Which of 10 films that contain oxygen has an electron affinity of 3.5 eV, within 0.1 eV? Candidates are calculated one at a time with r2SCAN+D3(BJ) using the unnamed code. Geometries were taken from an r2SCAN relaxation done beforehand.

Previously calculated values of the band gap are shown below. Each row is one candidate.

| candidate | crystal structure | film | band gap (eV) |
|---|---|---|---|
| KSbO3(10-11) | R-3 | 4.5 Å | 3.18 |
| SrBiClO2(100) | Cmcm | 5.7 Å | 2.86 |
| LuGaO3(11-20) | R3c | 8.1 Å | 3.10 |
| Sr2HfSiO6(110) | Fm-3m | 5.5 Å | 2.02 |
| Zn2CuAs2O8(001) | P-1 | 18.8 Å | 1.58 |
| Ga2O3(001) | C2/m | 22.6 Å | 1.74 |
| NbAlO4(010) | Pbcn | 11.3 Å | 3.18 |
| Nb2Cu3O8(001) | P-1 | 11.5 Å | 0.83 |
| CdSnO3(11-20) | R-3 | 8.2 Å | 1.71 |
| Al2Ga2GeO8(001) | C2/m | 22.9 Å | 2.19 |

Earlier results for films that contain oxygen show a trend. Those with a larger band gap mostly have a smaller electron affinity. This trend guides the choice of candidates.

For CdSnO3(11-20), the first candidate, the electron affinity is 5.4 eV. The result is above the target. The next candidate should have a larger band gap. That is LuGaO3(11-20), at 3.10 eV, which gives 3.6 eV. This crystal meets the target. No further candidates were checked.